### Setting the mean nearest-neighbour distance of NbPt6Mo (P-6m2) through adjustment of the strain along [0001] under uniaxial stress

For NbPt6Mo (P-6m2), the strain along [0001] under uniaxial stress is sought at which the mean nearest-neighbour distance equals 2.7380 Å within 0.0004 Å. The search uses r2SCAN as implemented in VASP. Runs may be carried out at -2, -1, 0, +1 and +2 %, and at no other settings.

Starting at 0 % yields 2.7316 Å.

Since the result falls short of the target and one run alone cannot indicate the direction, a second run at +1 % is made. This gives 2.7264 Å.

Fitting a straight line to the last two results puts the target at roughly -1.2 %. The closest setting that can be used is -1 %, and it gives 2.7369 Å.

The last step went the right way but not far enough, so the next run is at -2 %, further on. It gives 2.7380 Å.

This is within tolerance of the target, so the search ends here.